The task is to find the share of B replaced by Ga at which BN (zinc blende) has a mean nearest-neighbour distance of 1.690 Å, to within 0.020 Å. The calculations use PET-OMAD-S in UPET 0.3.1. We can only run the calculation at the following settings: 0, 25, 50, 75 and 100 %.

We begin with 75 %, which gives 1.746 Å. Since the result is too high and one run gives no direction, we add a run at 100 %. It gives 1.948 Å. That step took us the wrong way. At 50 %, on the opposite side, the result is 1.703 Å. That is within the tolerance, and the search ends here.